For Si2GeO6 (C2), the band gap depends on the biaxial strain in the (001) plane. Runs with rev-vdW-DF2 in VASP 6.6.1 find the biaxial strain in the (001) plane that gives 4.719 eV, within 0.007 eV. These calculations start from structures relaxed with another method, r2SCAN. Runs are possible only at 0, +0.8, +1.6 and +2.4 %.

First run at 0 %. Result: 4.800 eV. The value from the first run is too high. That run used an extreme setting, so only one direction is left. We take +0.8 % next. The result is 4.767 eV.

A straight line through the last two runs reaches the target at about +1.96 %. The nearest available setting is +1.6 %. It gives 4.733 eV. Not far enough yet. Going further, to +2.4 %, gives 4.698 eV. Between +1.6 % and +2.4 % there is no further setting. The target 4.719 eV lies between their results. Neither is within the tolerance. We report +1.6 % as the closest, with 4.733 eV. A straight line through the two results gives about +1.92 %.